The aim is to identify, among 15 crystals of two elements, a crystal whose maximum zone-centre phonon frequency without LO shift is 803.9 cm⁻¹ within 20.0 cm⁻¹. Calculations with PBE+D3(BJ) in VASP are performed on one candidate at a time. The table below gives the mean atomic mass, known in advance, for every candidate.

```
candidate          mean atomic mass (u)
CsCl (rock salt)                  84.18
Al2Cu (I4/mmm)                    39.17
MgCl2 (P-4m2)                     31.74
SiS2 (Ibam)                       30.74
PtSe2 (CdI2 type)                117.67
SiC (zinc blende)                 20.05
CsF (CsCl type)                   75.95
InSe (R3m)                        96.90
CuSn2 (I4/mmm)                   100.32
AsI3 (R-3)                       113.91
HgTe (P3_221)                    164.09
Sc2Se3 (R-3m)                     65.37
PbI2 (CdI2 type)                 153.67
PtS2 (P6_3mc)                     86.40
InS (C2/m)                        73.44
```

For crystals of two elements, the maximum zone-centre phonon frequency without LO shift has been found in most cases to decrease as the mean atomic mass increases, which informs the selection of the next candidate.

For AsI3, the first candidate, the maximum zone-centre phonon frequency without LO shift is found to be 198.6 cm⁻¹. Since the value falls short of the target, the search turns to a crystal with a lower mean atomic mass, namely SiC (20.05 u). The result is 793.5 cm⁻¹. Accordingly, this is the crystal sought, and no further candidates need to be examined.